Finding the thickness of a film with (100) faces that sets the density of states near the Fermi level of TaPd8 (I4/mmm)

The target is a density of states near the Fermi level of 1.33 states/eV per atom for TaPd8 (I4/mmm), with a tolerance of 0.02 states/eV per atom. The thickness of a film with (100) faces is varied, and each setting is calculated with PBEsol in the unnamed plane-wave code. Only the values 4.1, 8.2, 12.4 and 16.5 Å can be sampled in the calculations.

At 12.4 Å, the first run gives 0.94 states/eV per atom. The value is too low. With one run, the direction is not yet known. A second run at 16.5 Å gives 0.91 states/eV per atom. That step went the wrong way. Turning back, the run at 8.2 Å gives 1.06 states/eV per atom. The last change helped but fell short. At 4.1 Å, further along, the result is 1.32 states/eV per atom. This meets the target of 1.33 states/eV per atom within the tolerance. The search ends.